**Picking out one of the crystals that contain zinc by its band gap**

Which of 11 crystals that contain zinc has a band gap of 1.320 eV, within 0.050 eV? To find out, we calculate the band gap with PBE in Elk 10.4.9, one candidate at a time.

The table below gives the known mean atomic mass of each candidate.

| candidate | mean atomic mass (u) |
|---|---|
| HgZnTe2 (P3m1) | 130.3 |
| Zn2TeSe (P3m1) | 84.3 |
| ZnSiN2 (R-3m) | 30.4 |
| ZnCuS2 (P-4m2) | 48.3 |
| CaZn2As2 (P-3m1) | 64.1 |
| CdZnS2 (P-4m2) | 60.5 |
| ZnAg (CsCl type) | 86.6 |
| La2ZnPt (P4/mmm) | 134.6 |
| MgZn2Te2Se (P3m1) | 81.5 |
| La2ZnAg (P4/mmm) | 112.8 |
| ZnSnO3 (R-3) | 46.4 |

Our choice was guided by earlier results for crystals that contain zinc, which show that those with a higher mean atomic mass mostly have a smaller band gap.

First we calculate La2ZnAg, which gives 0.000 eV. The result is below the target. Following the rule of thumb, we turn to a lower mean atomic mass and try ZnCuS2 (48.3 u), which gives 0.000 eV. That is too low. The next candidate should have a lower mean atomic mass, so we choose ZnSiN2, with 30.4 u, and obtain 2.167 eV. Drawing a straight line through the last two results, we expect the target near a mean atomic mass of 37.4 u. The closest remaining candidate is ZnSnO3 (46.4 u), which yields 1.301 eV. This crystal is therefore the one we set out to find, with 1.320 eV as the target, and no further candidates needed checking.